### Finding the strain along [010] under uniaxial stress at which InSe (C2/m) reaches a target minimum direct gap

The question: at which strain along [010] under uniaxial stress does the minimum direct gap of InSe (C2/m) reach 0.94 eV, within 0.01 eV? We answer it with PBE+D3 calculations in SIESTA. The available settings are 0, +0.75, +1.5 and +2.25 %. No other values can be run.

The first run is at 0 %. It gives 1.12 eV. The first run used the setting at one end of the range, and its value came out too high. Only settings on one side remain, so +0.75 % is next. It gives 1.06 eV. From the last two runs, a linear estimate gives about +2.25 %. The closest setting we can use is +2.25 %. This gives 0.95 eV. The tolerance is met, and no further run is needed.